At which pressure does the lattice parameter c of ScTaO4 (P-4m2) come to 5.1966 Å, within a tolerance of 0.0060 Å? This is established through calculations with PET-OMat-S using UPET 0.3.1. The set of permitted settings comprises 0, 3, 6 and 9 GPa and nothing beyond these.

A first calculation is carried out at 0 GPa and returns 5.2420 Å. It is known that pressure usually shortens the lattice parameters. As the value at this stage is too high, the search proceeds to 3 GPa, which gives 5.1954 Å. This agrees with the target within the tolerance, so no further calculation is required. The exact target of 5.1966 Å would, according to interpolation between the runs, be attained at about 2.92 GPa.